Search among crystals that contain ruthenium for a target formation energy

From 10 crystals that contain ruthenium, a crystal with a formation energy of −0.6456 eV/atom, within 0.0300 eV/atom, is to be found. Candidates are calculated singly with PBE in VASP. For each candidate, the mean nearest-neighbour distance from previous calculations is shown in the table below.

\begin{tabular}{lrr}
\hline
candidate & structure & mean nearest-neighbour distance (Å) \\
\hline
Pt2Ru3 & I4/mmm & 2.6969 \\
RuSb2 & Pnnm & 2.6489 \\
Ti2RuRe & Heusler & 2.6838 \\
RuMoTe2Se2 & P2/m & 2.5696 \\
TiRuSi2 & P4/mmm & 2.6567 \\
Al3RhRu2 & P-3m1 & 2.5945 \\
IrRu2 & Immm & 2.6973 \\
IrRu3 & Pmm2 & 2.6700 \\
La4MnFeRu2Si4 & I-42m & 2.6253 \\
TiNb3Ru5W & Pm & 2.6315 \\
\hline
\end{tabular}

The choice is guided by a trend seen in earlier results for crystals that contain ruthenium: the mean nearest-neighbour distance and the formation energy mostly rise together.

A formation energy of −0.4440 eV/atom is obtained for TiRuSi2, the first candidate. Too high. A smaller mean nearest-neighbour distance is chosen next, that of La4MnFeRu2Si4 (2.6253 Å), which yields −0.6524 eV/atom. This matches −0.6456 eV/atom within the tolerance, so the search is concluded with this crystal.